The aim was to find the biaxial strain in the (0001) plane at which the maximum zone-centre phonon frequency without LO shift of WC (WC type) reached 624 cm⁻¹, within 1 cm⁻¹. Each run was a PET-OMat-S calculation in UPET. Only -1, -0.5, 0, +0.5 and +1 % were available as settings for the runs.

The starting point was 0 %, where the value came out as 613 cm⁻¹. The value fell short of the target, and one run alone gave no direction. A run at -0.5 % followed and gave 619 cm⁻¹.

A linear estimate from the last two runs put the target at about -0.92 %, so the next run was at -1 %, the closest setting available. It gave 624 cm⁻¹. The result matched the target of 624 cm⁻¹ within the tolerance, and no further runs were made.